MACE-MPA-0 calculations in MACE are used to find the biaxial strain in the (111) plane at which HgSe (zinc blende) has a strain normal to the plane of 1.8 %, to within 0.2 %. Calculations can be done at -2.4, -1.2, +1.2 and +2.4 % only.

Starting at +1.2 %, the result is −0.9 %.

The last result is too low, and a crystal that is stretched in a plane usually gets thinner across it. The next run therefore uses −2.4 % and gives 1.8 %. Within tolerance at −2.4 % (1.8 %). Total: two runs.